Let's find the biaxial strain in the (001) plane at which the maximum atomic spin moment of Al2CoAg (P4/mmm) hits 0.275 μB, within 0.010 μB. We use FLEUR with PBEsol for each run. The list of possible settings is short: -3.6, -2.4, -1.2 and 0 %. Nothing outside that list can be run.

We begin at 0 %, which gives 0.496 μB. Starting at the edge of the available settings gave a value above what we want. Nothing lies past that edge, so the search can only continue inward, with -2.4 %. That run gives 0.366 μB. A straight line through the last two runs reaches the target at about -4.1 %. The nearest setting we can use is -3.6 %, and it gives 0.270 μB. Close enough, so no further runs are needed.